**Finding the strain along the line at right angles to a shortest lattice vector under uniaxial stress that gives GeSnS2 (single layer) a chosen electron affinity**

For GeSnS2 (single layer), I searched for the strain along the line at right angles to a shortest lattice vector under uniaxial stress that gives an electron affinity of 3.88 eV within 0.01 eV, using calculations with PBE in GPAW 26.7.0. For the geometry of each crystal I used structures relaxed earlier with rev-vdW-DF2. My calculations are limited to the settings -1.5, -0.75, 0, +0.75 and +1.5 %.

The first calculation was at 0 %, and the result was 3.83 eV. The first result was too low. To see which direction would bring it up, I also calculated at -1.5 % and got 3.76 eV. From a linear estimate based on the last two runs, the target should be at about +1.07 %. I ran the closest available setting, +0.75 %, and got 3.86 eV. A linear estimate from the last two runs put the target at about +1.20 %. I could not use that value exactly, so I ran +1.5 % instead and obtained 3.88 eV. That is close enough to the target of 3.88 eV, and the search ended after four runs.